Target: a band gap of 0.20 eV ± 0.02 eV for La2GeI2 (R-3m). The setting varied is pressure, and each run is a rev-vdW-DF2 calculation in Quantum ESPRESSO 7.5. The available settings are limited to 0, 2, 4 and 8 GPa.

Starting at 4 GPa, the value obtained is 0.16 eV. This is too low, and a single run does not show which direction to take, so a second run is made at 2 GPa. It gives 0.26 eV. No setting meets the target. The results for the neighbouring settings 2 GPa and 4 GPa lie either side of 0.20 eV, but neither falls within the tolerance. The closer of the two is 4 GPa, at 0.16 eV, and a straight line between them reaches 0.20 eV at about 3.2 GPa.